Using VASP with PBEsol, we searched for the pressure that brought the change in volume per atom of HfSn3O8 (I-42m) to -1.39 %, within a tolerance of 0.20 %. Only the settings 2.5, 5, 7.5 and 10 GPa were available for the calculations.

A first calculation was performed at 5 GPa and yielded -2.63 %. As the value lay below the target and its dependence on the setting was not yet known, a second point at 7.5 GPa was calculated. It gave -3.80 %. Drawing a straight line through the last two points gave an estimate of about 2.4 GPa. The nearest available setting was 2.5 GPa, which gave -1.37 %. This met the target of -1.39 % within the tolerance, completing the search after three runs.